Suppose we need the mean nearest-neighbour distance of KHf2BiO6 (Amm2) to be 2.1577 Å, to within 0.0007 Å. At which biaxial strain in the (001) plane does that happen? Calculations with PBE in VASP can tell us. Before you choose, check which settings are available. The calculations exist only for 0, +0.8, +1.6 and +2.4 %.

Our first try is at +2.4 %, and it gives 2.1595 Å.

So far the value is too high. Since stretching a crystal usually moves its atoms apart, the next setting should lie on the side this points to, so we try +0.8 %. It gives 2.1542 Å.

From the last two runs, a linear estimate puts the target at roughly +1.86 %. We take +1.6 %, the nearest available setting, and obtain 2.1578 Å.

The run at +1.6 % gives 2.1578 Å, close enough to 2.1577 Å. We can stop here after three runs.